## Target minimum direct gap for Sc2InN3 (Immm): a search over biaxial strain in the (001) plane

Using RPBE in SIESTA, I look for the biaxial strain in the (001) plane at which Sc2InN3 (Immm) reaches a minimum direct gap of 1.751 eV, within 0.010 eV. Available settings: -2.4, -1.2, 0, +1.2 and +2.4 %. Calculations at other settings are not possible.

My first run is at 0 %. It gives 1.655 eV. That is too low, and one run does not show which way to go, so I try +1.2 %. It gives 1.718 eV. The value moved the right way but stopped short, so I try +2.4 %, further along. It gives 1.751 eV. This result lies within the tolerance of the target, and I stop after three runs.